**Searching crystals that contain aluminium for a target mean nearest-neighbour distance**

For 14 crystals that contain aluminium, the question is which one has a mean nearest-neighbour distance of 2.425 Å, give or take 0.040 Å. The mean nearest-neighbour distance of each candidate is calculated in turn with PBE in VASP. The following table lists the known mean atomic mass of each candidate.

| candidate | mean atomic mass (u) |
|---|---|
| AlIn3O6 (Cm) | 46.74 |
| Al3Ni3Ru2 (Pmm2) | 57.40 |
| Al3InSb4 (Pm) | 85.35 |
| ZrHfAlPd (F-43m) | 100.78 |
| AlGaIn2As2N2 (Pmm2) | 63.03 |
| Al4Ga3As3P4 (R3m) | 47.55 |
| AlIn5Sb4N2 (P3m1) | 93.01 |
| ScAl2Sb3 (P-6m2) | 77.37 |
| ZnAl2Se4 (Ama2) | 62.18 |
| Al3Ga2InN6 (P31m) | 34.94 |
| AlSb3P4 (Pmm2) | 64.52 |
| Al2InN3 (Cmc2_1) | 35.13 |
| AlCu3 (Cu3Au type) | 54.41 |
| Al5As2PN2 (R3m) | 34.37 |

Earlier results for crystals that contain aluminium show that those with a higher mean atomic mass mostly have a larger mean nearest-neighbour distance. This guides the choice of candidates. Starting with Al5As2PN2, the calculation gives 2.140 Å. That is too low, so a crystal with a higher mean atomic mass comes next: AlCu3, with 54.41 u. It gives 2.610 Å. Drawing a straight line through the last two points, the target lies near a mean atomic mass of 46.52 u. The closest candidate left is AlIn3O6, at 46.74 u, with a result of 2.010 Å. A straight line through the last two results puts the target at a mean atomic mass of about 52.05 u. Of the remaining candidates, Al4Ga3As3P4 comes nearest (47.55 u), and it gives 2.406 Å. With this result, the search has found its crystal.